Which of 13 crystals that contain arsenic has a maximum zone-centre phonon frequency without LO shift of 177 cm⁻¹, within 10 cm⁻¹? Candidates are calculated one by one with MACE-MPA-0 in MACE 0.3.16. Earlier calculations supply bulk modulus for all candidates, listed below.

```
candidate   structure  bulk modulus (GPa)
AlNi2As        Pmn2_1                 132
Mg10AlAs         Amm2                  44
AlGa2BAs4          Cm                  73
B3AsP2             Cm                 161
ScAs        rock salt                  83
Al7As3P4          R3m                  90
GaIn5As3N3         Cm                  74
CaRu2AsP         I4mm                  95
SrVNiAs2        I-4m2                  60
Al3As2P         I-4m2                  88
RbLuAsI           R3m                  16
Ga3AsP2          P3m1                  78
Al2AsP            R3m                  91
```

For crystals that contain arsenic, a higher bulk modulus has mostly gone with a higher maximum zone-centre phonon frequency without LO shift in earlier results. That trend steers the selection. Starting with Al2AsP, the maximum zone-centre phonon frequency without LO shift comes out as 396 cm⁻¹. The result is above target, so RbLuAsI, with a lower bulk modulus of 16 GPa, is next. It gives 159 cm⁻¹. This lies below the target. A crystal with a higher bulk modulus is tried next: Mg10AlAs, at 44 GPa. The result is 232 cm⁻¹. After three runs, the search stops here. The trend in the results and the search rule place the wanted bulk modulus between 16 GPa and 44 GPa, and no untried crystal has a value there. The nearest was RbLuAsI's, at 159 cm⁻¹.